Among 10 crystals of space group C2/c, we look for a maximum zone-centre phonon frequency without LO shift of 1145.35 cm⁻¹, within 30.00 cm⁻¹, and run SevenNet-l3i5 in SevenNet on one candidate at a time. The table below lists the bulk modulus of every candidate from earlier calculations.

| candidate | bulk modulus (GPa) |
|---|---|
| CdSi2SnO6 | 87.02 |
| Sr3Si2Sb4 | 30.34 |
| GdNbSe4 | 57.05 |
| LuYSi2O7 | 145.58 |
| Fe5B2 | 188.69 |
| In2CuSn2 | 49.11 |
| Sr3Si2P4 | 47.10 |
| LuTiSi2O7 | 151.51 |
| Ga2Ge2O7 | 91.48 |
| GdNbS4 | 66.30 |

Among crystals of space group C2/c, a higher bulk modulus mostly goes with a higher maximum zone-centre phonon frequency without LO shift, according to earlier results. The search uses this to pick the next candidate. For Sr3Si2P4, the first candidate, we obtain a maximum zone-centre phonon frequency without LO shift of 432.46 cm⁻¹. The value falls short, so we move to LuTiSi2O7, with a higher bulk modulus of 151.51 GPa. It returns 1126.89 cm⁻¹. This crystal meets 1145.35 cm⁻¹, and the search concludes.